# Which of the crystals that contain niobium has the wanted mean nearest-neighbour distance

There are 11 crystals that contain niobium to choose from. We want one with a mean nearest-neighbour distance of 2.242 Å, give or take 0.030 Å. We calculate one candidate at a time with PBEsol in VASP 6.6.1. The following table lists the mean atomic mass of the candidates, which is already known.

```
candidate,structure,mean atomic mass (u)
Ca2NbBiO6,I4/m,47.80
TaNbSb2,Cc,129.34
Nb3Cd,Pm-3n,97.78
CaZrNbPbO6,F-43m,52.74
TiTa2NbC4,R3m,68.84
Hf5Nb3C8,P4/mmm,79.20
Sr2NbRuO6,P4/mcc,46.52
NbC,WC type,52.46
TaNbN2,Pmma,75.47
TaNbVC2N,Pm,60.47
TiNb2WO8,Cm,45.46
```

I used a trend from earlier results for crystals that contain niobium. In these, a higher mean atomic mass mostly comes with a larger mean nearest-neighbour distance.

The search begins with CaZrNbPbO6. Its mean nearest-neighbour distance is 2.177 Å. This is too low. So we pick a crystal with a higher mean atomic mass: TaNbVC2N, with 60.47 u. It gives 2.069 Å. The result for TaNbVC2N moved away from the target. This goes against the rule of thumb. So mean atomic mass is not all that counts. We continue the search. Since the result is too low, we look for a higher mean atomic mass. Hf5Nb3C8 has 79.20 u. Its result is 2.245 Å. This result is within the tolerance, so the search is over. This is the crystal we wanted.